Using r2SCAN in VASP, I searched for the biaxial strain in the (001) plane that brings the density of Zn2Cd2TeSe3 (Cm) to 5.602 g/cm³, within 0.010 g/cm³. Runs can be done at -4.5, -3, -1.5 and 0 % and at no other setting.

My first run was at -3 %. It gave 5.681 g/cm³.

The value so far is too high. Since stretching a crystal usually lowers its density, I moved to -1.5 %, which gave 5.595 g/cm³. Since this lies within the tolerance, no further runs were needed. The search took two runs in total.